This entry records the search for the biaxial strain in the (0001) plane at which the mean nearest-neighbour distance of GaInP2 (R3m) reaches 2.408 Å, within 0.002 Å. Each run is a PET-OMAD-S calculation performed in UPET. Calculations are available only at the following settings: -2, -1, 0, +1 and +2 %.

The first run, at +1 %, gives 2.413 Å. So far the result is too high. It is known that stretching a crystal usually moves its atoms apart. The search therefore moves to 0 %, which yields 2.405 Å. Between the neighbouring settings 0 % and +1 % the result passes the target of 2.408 Å, but neither setting comes within the tolerance. The setting 0 % gives the closest value, 2.405 Å. Interpolating linearly, the target would be reached at roughly +0.4 %.